The question was at which strain along [111] under uniaxial stress the transverse strain of Y3ZnTlP4 (P-43m) reached -0.80 %, within 0.07 %. It was answered with SevenNet-0 calculations in SevenNet. Runs were available for -1.6, -0.8, +0.8 and +1.6 %, and only for these.

A first run was made at -1.6 %. It gave 0.70 %.

The result up to this point was too high, and a crystal that is stretched in one direction usually shrinks across it. The search accordingly moved to +0.8 %, where the value was -0.37 %.

A straight line through the last two runs reached the target at about +1.76 %. The nearest available setting was +1.6 %, which gave -0.78 %.

The result lay within the tolerance of the target, so no further runs were made.